Among 13 crystals that contain molybdenum, I search for a density of 10.603 g/cm³ within 0.300 g/cm³, using PBE in CP2K for one candidate after another.

I already have the mean atomic mass for every candidate, as listed here.

```
candidate,structure,mean atomic mass (u)
TaWMo2C4,P-6m2,75.6
BaSrWMoO6,P4mm,60.1
CoRu5Mo2,Amm2,94.5
Nb2Mo4N3,C2/m,68.0
TiTaMo2,Pmmm,105.2
NbMo2CN2,I4mm,54.1
Al10CoMo,R-3,35.4
WMoTeO9,Amm2,45.9
AlWMo,Imm2,102.3
WMo,Ama2,139.9
TaMo3,R-3m,117.2
WMo3,P-1,117.9
AgMo3,Cu3Au type,98.9
```

For crystals that contain molybdenum, a higher mean atomic mass has mostly gone with a higher density in earlier results, and this guided my choice.

I start with AgMo3, whose density comes out at 10.201 g/cm³.

The last result falls short, so I turn to AlWMo, whose mean atomic mass of 102.3 u is higher. This gives 10.843 g/cm³.

The search ends with AlWMo, which gives 10.843 g/cm³, after two runs.